Here the search runs over 10 crystals that contain germanium: the aim is an effective electron mass of 0.179 mₑ, within 0.040 mₑ, and each candidate is calculated on its own with rev-vdW-DF2 in VASP. The table that follows sets out the minimum direct gap for each candidate, taken from earlier calculations.

| candidate | structure | minimum direct gap (eV) |
|---|---|---|
| In2GeBi2S7 | P-3m1 | 0.9 |
| MgGeSn4O6 | P4mm | 1.1 |
| Sc2Ge2O5 | P-3m1 | 1.0 |
| SrGeCl4 | P4/nmm | 3.1 |
| Ge2Bi3SbTe8 | Pm | 0.4 |
| PdGeO3 | C2/m | 0.9 |
| MgGeO2 | Pnma | 1.3 |
| GePbPBr | Pmn2_1 | 1.0 |
| ZnGeSeS | P-6m2 | 0.5 |
| GeF2 | P2_12_12_1 | 4.4 |

Earlier results for crystals that contain germanium show that those with a larger minimum direct gap mostly have a larger effective electron mass as well, which helps to guide the choice.

Beginning with GeF2, we obtain an effective electron mass of 1.211 mₑ. That is too high, so the next candidate should have a smaller minimum direct gap: MgGeO2, with 1.3 eV. It gives 0.587 mₑ. Too high, so we turn to a smaller minimum direct gap, choosing Ge2Bi3SbTe8 (0.4 eV), which gives 0.121 mₑ. A straight line through the last two points suggests a minimum direct gap near 0.5 eV. Of those left, ZnGeSeS (0.5 eV) comes closest, and yields 0.175 mₑ. With that result, the search has found its crystal, after four runs.